Our task is to find the pressure at which HfTiN2 (P4/mmm) has a volume per atom of 10.178 Å³, within 0.020 Å³. Calculations with PET-OMAD-S, run in UPET, will answer it. The choice is restricted to 0, 2.5, 5, 7.5 and 10 GPa, since these are the only settings at which a run can be made.

At 0 GPa, the starting point, the result is 10.445 Å³. So far the value is too high. Physics gives a clear hint here: pressure lowers the volume per atom. Following that hint, we move to 2.5 GPa and obtain 10.353 Å³. By a straight-line estimate from the two latest runs, we need about 7.3 GPa. The closest setting is 7.5 GPa, which gives 10.173 Å³. This meets the tolerance, and no further runs are needed.